**Which pressure gives the wanted effective hole mass for CsF (rock salt)**

The effective hole mass of CsF (rock salt) should come to 1.95 mₑ, within 0.04 mₑ. The question is which pressure achieves this. Runs with GLLB-SC in GPAW are used to find out. The structures used here come from an earlier relaxation with r2SCAN. Only 0, 2, 4 and 6 GPa can be used. Other settings are not available for runs.

The search starts at 2 GPa. The result is 1.82 mₑ.

Too low so far. To find the direction, the next run is at 0 GPa. The result is 1.93 mₑ.

This is within the tolerance. The search ends.